We look for the strain along [001] under uniaxial stress that gives InAlSb2 (P-4m2) a minimum direct gap of 1.92 eV, to within 0.01 eV. Each run is a PBE0 calculation in PySCF. The structures were relaxed beforehand with PBEsol, a different method. We may pick from 0, +0.8, +1.6 and +2.4 %. No other setting can be run.

First try: 0 %. This gives 1.96 eV.

Because the first run sat at the end of the range and came out too high, only one side can be searched. +0.8 % is tried next. It yields 1.92 eV. The result matches 1.92 eV within the tolerance. We stop here.